Finding a match for a specified transverse speed of sound among crystals that contain aluminium

The goal was to identify which of 12 crystals that contain aluminium has a transverse speed of sound of 5.3 km/s to within 0.1 km/s. For this purpose, the transverse speed of sound was calculated with MACE-MPA-0 in MACE, one candidate after another.

The following table gives, for each candidate, the mean nearest-neighbour distance known from earlier calculations.

```
candidate   structure  mean nearest-neighbour distance (Å)
AlCo2Ni         P-6m2                               2.4808
AlIn2N3         P-3m1                               2.2411
V3AlC2       P6_3/mmc                               2.1323
AlFe2Mo       Heusler                               2.5379
Y4AlN5           R-3m                               2.3640
AlCu2Ag2          R3m                               2.6383
NbAl5Co4       P4/mmm                               2.5013
Al3NiAg           R3m                               2.6366
Al2GaBN4         Pmm2                               1.8115
TiTaAl2          Pmmm                               2.7855
LuScAl2O6      P4/mmm                               1.9710
AlGa3Sb2P2       Amm2                               2.4733
```

Earlier results for crystals that contain aluminium link a larger mean nearest-neighbour distance to a lower transverse speed of sound in most cases, and this tendency served as a guide in choosing among them.

The initial calculation, for AlFe2Mo, gives 3.4 km/s. As the value lies below the target, the search continued with LuScAl2O6, which has a smaller mean nearest-neighbour distance of 1.9710 Å and gives 4.5 km/s. The value falls short of the target, and we therefore selected Al2GaBN4, whose mean nearest-neighbour distance of 1.8115 Å is smaller. Its calculation gives 5.3 km/s. This crystal is therefore the one sought, and the search ended after three runs.